Our target is a mean nearest-neighbour distance of 2.069 Å for ZrHfO4 (Pc), within 0.001 Å. We vary the biaxial strain in the (001) plane and calculate each setting with r2SCAN in the unnamed plane-wave code. We restrict the search to -1, -0.5, 0, +0.5 and +1 %, since these are the only settings at which a run is possible.

We begin at +1 %, which gives 2.074 Å.

The value so far is too high. Since stretching a crystal usually moves its atoms apart, we move to +0.5 %, which gives 2.069 Å.

This result meets the target within the tolerance, and the search ends.